# Substitution energy among point defects in crystals that contain silicon

Problem: find one of 10 point defects in crystals that contain silicon with a substitution energy of 3.735 eV, allowing 0.200 eV. Calculations use r2SCAN+rVV10 in the unnamed plane-wave code, one candidate at a time.

The distance to the site's neighbours of each candidate is known from earlier calculations and is listed below.

| candidate | crystal structure | defect | mean distance to neighbours (Å) |
|---|---|---|---|
| PtSi | Pnma | Fe-doped, cell of 32 atoms | 2.567 |
| LaFeSi | P4/nmm | Zn-doped, cell of 24 atoms | 2.463 |
| NiSi | P2_13 | Al-doped, cell of 32 atoms | 2.449 |
| TiCoSi | P-62m | Ni-doped, cell of 27 atoms | 2.623 |
| FeSi | CsCl type | Co-doped, cell of 32 atoms | 2.358 |
| SiC | P6_3mc | As-doped, cell of 32 atoms | 1.938 |
| Cd2Si2As3P | C2 | S-doped, cell of 32 atoms | 2.500 |
| Si5GeN8 | Pm | C-doped, cell of 42 atoms | 1.822 |
| MnCo2Si | Heusler | Ga-doped, cell of 32 atoms | 2.461 |
| ZnAg2SiO4 | Pc | Hg-doped, cell of 32 atoms | 2.231 |

For point defects in crystals that contain silicon, earlier results indicate that the substitution energy is mostly lower where the distance to the site's neighbours is larger. The choice of candidates follows this trend.

For Ga-doped MnCo2Si, the first candidate, the calculation gives 0.942 eV. The result falls short of the target. We therefore choose As-doped SiC, whose distance to the site's neighbours is smaller (1.938 Å), and obtain 3.739 eV. The search therefore ends with this crystal.